Calculations with GLLB-SC in GPAW 26.7.0 are run on one candidate at a time to find which of 8 sheets that contain zirconium has an effective hole mass of 0.58 mₑ, within 0.01 mₑ. Before the calculations, the structures were relaxed using PBE+D3(BJ).

The band gap of each candidate, from earlier calculations, is listed below.

```json
[
  {"candidate": "ZrHf3S8", "form": "single layer", "band gap (eV)": 2.29},
  {"candidate": "ZrBrN", "form": "2 layers", "band gap (eV)": 3.51},
  {"candidate": "ZrGeTe4", "form": "single layer", "band gap (eV)": 1.24},
  {"candidate": "ZrHfSe4", "form": "single layer", "band gap (eV)": 1.11},
  {"candidate": "ZrSeS", "form": "3 layers", "band gap (eV)": 1.15},
  {"candidate": "ZrHfS4", "form": "single layer", "band gap (eV)": 2.24},
  {"candidate": "ZrS2", "form": "single layer", "band gap (eV)": 2.27},
  {"candidate": "Zr2PtSnS8", "form": "single layer", "band gap (eV)": 1.73}
]
```

Earlier results suggest that, within sheets that contain zirconium, the effective hole mass is mostly larger where the band gap is larger. This informs the next choice.

1. Starting with ZrGeTe4, the calculated effective hole mass is 0.20 mₑ.
2. The result falls short, so a larger band gap is tried: ZrBrN, at 3.51 eV, gives 0.58 mₑ.

This crystal is the one sought, and the search ends.